The Drude plasma energy of crystals that contain titanium and the search for a target value

The question was which of 15 crystals that contain titanium would reach a Drude plasma energy of 4.92 eV, to within 0.09 eV. To answer it, the Drude plasma energy was calculated for one candidate after another with r2SCAN, using VASP.

The table below lists the Fermi velocity of each candidate, taken from earlier calculations.

| candidate | mean Fermi velocity (×10⁵ m/s) |
|---|---|
| TiIrRuW (P4mm) | 3.017 |
| TiAl3 (P4/mmm) | 4.252 |
| TiAl (P4/mmm) | 4.099 |
| TiCuRuW (P4mm) | 4.074 |
| HfTiSiGe (Cmm2) | 4.026 |
| HfTiCN (P3m1) | 4.541 |
| TiAg3 (P4/mmm) | 4.066 |
| TiGa2 (I4/mmm) | 4.850 |
| HfTiPC (P3m1) | 3.064 |
| TiMoC (P3m1) | 2.039 |
| TiMoC (R3m) | 2.632 |
| TiAl2 (I4/mmm) | 4.823 |
| TiIn2Ag (P3m1) | 2.874 |
| HfTi2N (Cmmm) | 3.780 |
| TiAlRu2 (P4/mmm) | 4.013 |

Among crystals that contain titanium, a higher Fermi velocity had mostly come with a higher Drude plasma energy in earlier results, so this trend was followed when picking candidates.

The first calculation was for TiIn2Ag, and the result was 3.03 eV. To bring the value up, a candidate with a higher Fermi velocity was needed. The choice was TiAl3, at 4.252 ×10⁵ m/s, and its result was 5.28 eV. The last two results, joined by a straight line, pointed to a Fermi velocity of about 4.032 ×10⁵ m/s. The next candidate was therefore HfTiSiGe, with 4.026 ×10⁵ m/s, and it gave 4.35 eV. A linear estimate based on the last two results gave a Fermi velocity of about 4.165 ×10⁵ m/s. The closest remaining candidate, TiAl at 4.099 ×10⁵ m/s, gave 4.97 eV. Since this was close enough to 4.92 eV, this crystal was the one looked for and the search ended after four runs.